Finding the biaxial strain in the (100) plane that gives Sb2O5 (P2_1/c) a chosen mean nearest-neighbour distance

This example asks at which biaxial strain in the (100) plane the mean nearest-neighbour distance of Sb2O5 (P2_1/c) equals 1.9413 Å, to within 0.0010 Å. We answer it by calculations in the unnamed code with PBEsol. Calculations are available only at the following settings: -1.6, -0.8, 0, +0.8 and +1.6 %.

Our starting point is 0 %, which gives 1.9524 Å.

The value so far is too high. Since stretching a crystal usually moves its atoms apart, the next setting should lie on the side this indicates, so we try -1.6 %. It gives 1.9413 Å. That is close enough to 1.9413 Å, and the search stops after two runs.